We search among 11 crystals with the rock-salt structure for one with a mean nearest-neighbour distance of 2.9800 Å. A difference of 0.0300 Å is allowed. Each candidate is calculated in turn with vdW-DF-cx in SIESTA.

For each candidate we already know the mean atomic mass:

| candidate | mean atomic mass (u) |
|---|---|
| NbN | 53 |
| MgO | 20 |
| ScN | 29 |
| AlTe | 77 |
| NaBr | 51 |
| NaF | 21 |
| MgTe | 76 |
| SnO | 67 |
| CuSe | 71 |
| LaAs | 107 |
| TiC | 30 |

The mean atomic mass helps us here. In earlier results for crystals with the rock-salt structure, crystals with a higher mean atomic mass mostly also had a larger mean nearest-neighbour distance.

Our first choice is TiC. The calculated mean nearest-neighbour distance is 2.1566 Å.

The value is below the target. Next comes MgTe, whose mean atomic mass is higher at 76 u. The result is 2.9856 Å.

It is within the tolerance, so the search ends with this crystal.